### Crystals of space group I4/mmm that contain molybdenum: looking for a chosen maximum zone-centre phonon frequency without LO shift

The question now is which of 12 crystals of space group I4/mmm that contain molybdenum has a maximum zone-centre phonon frequency without LO shift of 213 cm⁻¹, to within 2 cm⁻¹. I calculate the maximum zone-centre phonon frequency without LO shift with EAM in LAMMPS, one candidate at a time.

Earlier calculations give me the mean nearest-neighbour distance for each candidate, as follows.

```
candidate,mean nearest-neighbour distance (Å)
W2Mo3,2.7357
Ta2Mo5,2.7563
TaMo2,2.7624
TiMo8,2.7189
TaW5Mo2,2.7539
WMo8,2.7282
W2Mo,2.7415
TiMo2,2.7493
W4Mo3,2.7406
WMo2,2.7336
TaW2Mo2,2.7506
Ta2Mo3,2.7641
```

Earlier results tell me that, for crystals of space group I4/mmm that contain molybdenum, the maximum zone-centre phonon frequency without LO shift mostly goes down when the mean nearest-neighbour distance goes up. This guides which candidate I try next.

To begin, I calculate WMo8 and obtain a maximum zone-centre phonon frequency without LO shift of 256 cm⁻¹.

Too high, then. I move to Ta2Mo5, whose mean nearest-neighbour distance is larger at 2.7563 Å, and get 233 cm⁻¹.

That is too high, so I turn to a crystal with a larger mean nearest-neighbour distance: Ta2Mo3, at 2.7641 Å. It gives 212 cm⁻¹.

This is near enough to 213 cm⁻¹, and I take this crystal as the one sought.